## Matching a wanted minimum optical phonon frequency within crystals of space group R3m

Candidates: 12 crystals of space group R3m. Target minimum optical phonon frequency: 64 cm⁻¹, within 5 cm⁻¹. Method: PET-OMat-S in UPET, one candidate at a time. Earlier calculations supply the bulk modulus for each candidate. The table below gives them.

```
candidate,bulk modulus (GPa)
ZrTiWC2,209.23
AlBAsN,142.18
AlGa4P3N2,96.05
Zn2NiAuGe2,91.67
SrTiNi2As2,82.14
ZrTaSiC,166.43
Si4Ge4SnC,70.63
Zn5TeSeS3,57.99
In5As4P,49.78
GaB3SbN3,75.04
Al4AsP2N,85.92
AlInSbN,62.49
```

Earlier results for crystals of space group R3m show a trend. Those with a higher bulk modulus mostly have a higher minimum optical phonon frequency. This guides the choice.

First up: In5As4P, with a calculated minimum optical phonon frequency of 32 cm⁻¹.

The result is too low. Next is GaB3SbN3, with a higher bulk modulus (75.04 GPa). It gives 184 cm⁻¹.

Fitting a straight line to the last two points gives a bulk modulus of about 55.10 GPa. Zn5TeSeS3, at 57.99 GPa, is the nearest match left. It yields 36 cm⁻¹.

A straight line through the last two results puts the target at a bulk modulus of about 61.22 GPa. Of the remaining candidates, AlInSbN comes nearest, at 62.49 GPa. It gives 68 cm⁻¹.

This is the crystal sought. The search ends after four runs.